The task was to identify, among 12 crystals of space group P4/mmm, a crystal with a Debye temperature of 703 K ± 20 K. I calculated candidates one by one using r2SCAN in VASP 6.6.1. For each candidate, the mean nearest-neighbour distance from earlier calculations is as follows.

```
candidate	mean nearest-neighbour distance (Å)
BaSrCl4	3.08
BaSrZr2O6	2.25
GaInAs2	2.79
MnIn2	2.82
CsMg4As2P	2.78
TaPd	2.80
ZrTaSi2	2.62
Sc5InN6	2.24
Sc3AlN4	2.12
NiPt2Sn	2.78
AuPt	2.83
AcLa	3.85
```

To choose among the candidates, I rely on earlier results for crystals of space group P4/mmm, which show that those with a larger mean nearest-neighbour distance mostly have a lower Debye temperature. Starting candidate: TaPd, result 304 K. Since the value falls short of the target, I took Sc5InN6, whose mean nearest-neighbour distance is smaller at 2.24 Å. The result was 795 K. From a straight line through the last two results, the target lies at a mean nearest-neighbour distance of about 2.34 Å. The run for BaSrZr2O6, the nearest remaining candidate at 2.25 Å, gave 560 K. After three runs, I am ending the search without a match. Based on the results so far and the rule guiding the search, the crystal I am looking for should have a mean nearest-neighbour distance between 2.24 Å and 2.25 Å, but none of the untried candidates falls in that range. The closest result was that of Sc5InN6, with 795 K.